### Tuning the minimum direct gap of MoSeS (P-3m1) through the number of layers

The aim is to find the number of layers at which MoSeS (P-3m1) has a minimum direct gap of 1.075 eV, to within 0.008 eV. The runs use vdW-DF-cx in SIESTA 5.4.2. The geometries used here had been relaxed with r2SCAN+D3(BJ) first. Only a fixed set of settings can be run here: 1, 2, 3 and 5 layers.

We start at 1 layer and get 1.607 eV.

We started at the end of the range, and the result came out too high. That leaves settings on one side only. Next is 2 layers, which gives 1.071 eV.

This meets the target, and we stop.